The task is to bring the density of AlIn2SbAs2 (I-4m2) to 4.96 g/cm³, within 0.01 g/cm³, by changing the biaxial strain in the (001) plane. Each run is a PET-OMat-S calculation in UPET. The choice is limited to -3, -2, -1 and 0 %. A run at a setting in between is not possible.

We start at -3 %. The result is 5.10 g/cm³. So far the result is too high. Because stretching a crystal usually lowers its density, the next setting is -1 %. It gives 5.00 g/cm³. We draw a straight line through the last two results. It meets the target near -0.2 %. We run at 0 %, the closest setting, and get 4.96 g/cm³. The result lies within the tolerance of the target value. We stop.